The density of C (diamond) depends on the biaxial strain in the (001) plane. Target: 3.43 g/cm³, tolerance 0.01 g/cm³. Each run is an LDA calculation in CP2K. The run grid is fixed at -1.5, 0, +1.5 and +3 %. Points between these settings cannot be run.

First run, at -1.5 %: 3.71 g/cm³.

It is known that stretching a crystal usually lowers its density. The value is too high, so 0 % is the next setting. It gives 3.61 g/cm³.

The last two points, joined by a straight line, hit the target near +2.7 %. Next run: +3 %. Result: 3.43 g/cm³.

The result is close enough to 3.43 g/cm³. The search ends here, after three runs.